### Searching crystals with the zinc-blende structure for a target volume per atom

Which of 9 crystals with the zinc-blende structure has a volume per atom of 26.521 Å³, within 0.900 Å³? We calculated the volume per atom for one candidate at a time with RPBE+D3 in GPAW 26.7.0.

Each candidate's mean atomic mass, already known, is given below.

```
candidate  mean atomic mass (u)
CdTe                      120.0
InSe                       96.9
AlAs                       51.0
GaSb                       95.7
SiC                        20.0
BAs                        42.9
GaSe                       74.3
InSb                      118.3
ZnSe                       72.2
```

Among earlier results for crystals with the zinc-blende structure, those with a higher mean atomic mass mostly have a larger volume per atom, which guides the choice here.

First up is BAs: its volume per atom comes out at 13.868 Å³.

Below the target, hence a higher mean atomic mass: InSe, with 96.9 u, gives 35.664 Å³.

Linearly, the target should lie at a mean atomic mass of about 74.2 u. The nearest remaining crystal is GaSe (74.3 u), which gives 29.299 Å³.

From the last two runs, a linear estimate points to a mean atomic mass of about 64.4 u. ZnSe, with 72.2 u, is closest among the rest and yields 22.812 Å³.

No crystal was found. On the evidence gathered and the rule steering the search, the mean atomic mass ought to lie between 72.2 u and 74.3 u, and no untried candidate has a mean atomic mass in that range. The best result was GaSe's, at 29.299 Å³.